## Search among single layers for a specified ionisation energy

The aim of this search is to identify, among 15 single layers, one whose ionisation energy equals 5.30 eV to within 0.04 eV. Each candidate was calculated individually with VASP at the r2SCAN+D4 level. The atomic positions and cell parameters used were those obtained from a previous PBEsol relaxation. For reference, the values of band gap obtained in earlier calculations are summarised below for all candidates.

| candidate | band gap (eV) |
|---|---|
| Al3BN4 | 3.43 |
| BePTe3 | 0.55 |
| Sb2Se3 | 1.00 |
| AlN | 3.42 |
| BiSbTeSe2 | 1.13 |
| Sb2SeS2 | 1.09 |
| Sb2S3 | 1.42 |
| BN | 5.24 |
| GaSe | 2.61 |
| InSe | 2.19 |
| SbAsTeSe2 | 0.64 |
| InSbTe2Se | 0.72 |
| BePO3 | 3.84 |
| BePS3 | 2.48 |
| AlHO2 | 5.09 |

Among single layers, a larger band gap has in earlier results mostly gone with a higher ionisation energy. The selection of candidates was guided accordingly.

The first candidate is GaSe, for which the ionisation energy comes out at 6.12 eV.

As the result exceeds the target, we turned to BePTe3, whose band gap is smaller (0.55 eV). The calculated value is 5.03 eV.

From the last two results, a linear estimate gives a band gap of approximately 1.06 eV. Among the candidates not yet calculated, Sb2SeS2 (1.09 eV) is nearest, and its value is 5.31 eV.

This is the crystal sought, identified after three runs.